Among 11 crystals of space group P-3m1, the aim is to find one with a minimum direct gap of 0.42 eV, within 0.10 eV, by calculating the minimum direct gap with LDA in SIESTA for one candidate after another. The structures used here had been relaxed beforehand with PBE. The table below lists the mean atomic mass, already known, for each candidate.

<table>
<tr><th>candidate</th><th>mean atomic mass (u)</th></tr>
<tr><td>Sr3Nb2ZnO9</td><td>43.9</td></tr>
<tr><td>ZrGe3Sn2O9</td><td>46.0</td></tr>
<tr><td>Y3ScO6</td><td>40.8</td></tr>
<tr><td>Sr3ZrSn2O9</td><td>49.0</td></tr>
<tr><td>Ba3ZrSn2O9</td><td>59.0</td></tr>
<tr><td>Sc2InN3</td><td>41.1</td></tr>
<tr><td>HgSnPb4S6</td><td>111.7</td></tr>
<tr><td>NaLiAg2Te2</td><td>83.5</td></tr>
<tr><td>NaLiCu2Te2</td><td>68.7</td></tr>
<tr><td>Al2InN3</td><td>35.1</td></tr>
<tr><td>Sr2H3I</td><td>50.9</td></tr>
</table>

The choice is guided by earlier results for crystals of space group P-3m1: in these, a higher mean atomic mass mostly comes with a smaller minimum direct gap.

1. Calculated first, Al2InN3 gives 2.77 eV.
2. Since the result is too high, the next candidate has a higher mean atomic mass. This is NaLiAg2Te2, at 83.5 u, and it gives 0.42 eV.

This ends the search: NaLiAg2Te2 gives 0.42 eV, after two runs.